Calculations at the r2SCAN+D3(BJ) level in VASP 6.6.1 were used to locate the pressure at which ZrTiS4 (P-3m1) attains a change in volume per atom of -4.6 %, to within 0.2 %. Runs can be carried out only at 0.5, 1, 1.5 and 2 GPa, with no intermediate settings.

The search starts at 1 GPa with a result of -2.6 %.

Being too high, this value called for a second run to establish the direction, and at 1.5 GPa we find -3.7 %.

The linear estimate based on the last two runs is about 1.91 GPa, and the closest setting that can be used, 2 GPa, gives -4.7 %.

The result lies close enough to -4.6 % to fall within the tolerance, and no further runs are needed.